At which biaxial strain in the (0001) plane does the density of states near the Fermi level of NbMnAs2 (P-3m1) reach 0.69 states/eV per atom, within 0.01 states/eV per atom? We answer this with PW91 calculations in FLEUR MaX-R8.1. The structures used here had already been relaxed with another method, PBEsol. Only -2, -1, 0, +1 and +2 % can be chosen as settings for a run.

We begin with -2 %, which gives 0.54 states/eV per atom. With the first run at one end of the range giving too low a value, the search can only continue toward the other end. The next step is -1 %, which yields 0.57 states/eV per atom. From the last two runs, a straight line suggests +3.0 %. We take the nearest available setting, +2 %, and obtain 0.72 states/eV per atom. A straight line through the last two runs reaches the target at about +1.4 %. The nearest setting available is +1 %, and it gives 0.67 states/eV per atom. Neither +1 % nor +2 % comes within the tolerance, although the target of 0.69 states/eV per atom lies between their results. The closest is +1 %, with 0.67 states/eV per atom. A straight line between the two results reaches 0.69 states/eV per atom at about +1.4 %.